The question here is at which share of S replaced by P the gap between filled and empty levels of InS (sheet) reaches 0.50 eV, within 0.04 eV. I answered it with r2SCAN calculations in GPAW 26.7.0. I could run the calculations only at the following settings: 0, 5.56, 12.5 and 25 %.

The starting point was 5.56 %, where the value came out as 0.63 eV.

The result lay above the target, and with only one run the direction was unclear. A run at 12.5 % gave 0.41 eV. This search found no suitable setting. For the neighbouring settings 5.56 % and 12.5 %, the results lie on either side of 0.50 eV, each outside the tolerance. I take 12.5 %, at 0.41 eV, as the closest, and linear interpolation suggests about 9.7 %.